For HfN (rock salt), the aim is a volume per atom of 12.05 Å³, within 0.02 Å³, and the biaxial strain in the (001) plane needed for it is sought through calculations with PBE in the unnamed plane-wave code. Runs could be performed at 0, +0.75, +1.5 and +2.25 % and at no other settings.

The first run, at 0 %, gives 11.76 Å³. Here the value was too low, and stretching a crystal usually gives it more volume. The next setting chosen on that basis was +1.5 %, giving 12.05 Å³. Since this is within the tolerance of the target value, the search was complete after two runs.